The aim of this search is a minimum direct gap of 2.1 eV within 0.1 eV among 13 crystals of space group P-4m2. The minimum direct gap of each candidate was calculated individually with HSE06 in VASP. The crystal structures had been relaxed with PBEsol before these calculations. For all candidates, the mean atomic mass is known beforehand. The values are listed below.

| candidate | mean atomic mass (u) |
|---|---|
| ZnHgSe2 | 106.0 |
| NaTiCuN2 | 32.5 |
| KIn3Sb2Te2 | 110.3 |
| CsLiSnN2 | 57.3 |
| NaHfCuN2 | 58.6 |
| LaNbO4 | 49.3 |
| Ga2PN | 46.1 |
| ScZnAlC2 | 32.3 |
| NaCuHgTe2 | 108.5 |
| HgCdSe2 | 117.7 |
| HgCdTe2 | 142.1 |
| ScAlN2 | 25.0 |
| In3AgP2Te2 | 96.2 |

Among crystals of space group P-4m2, a higher mean atomic mass has mostly gone with a smaller minimum direct gap in earlier results, and I chose candidates accordingly.

1. The first candidate is ScAlN2, whose minimum direct gap comes out as 4.3 eV.
2. Because this is too high, I picked In3AgP2Te2 next, with a higher mean atomic mass (96.2 u). The calculation yields 0.8 eV.
3. Linearly, the last two results suggest a mean atomic mass of roughly 69.8 u. The nearest remaining candidate, NaHfCuN2 (58.6 u), gives 2.1 eV.

The search therefore ends here, with this crystal as the one sought.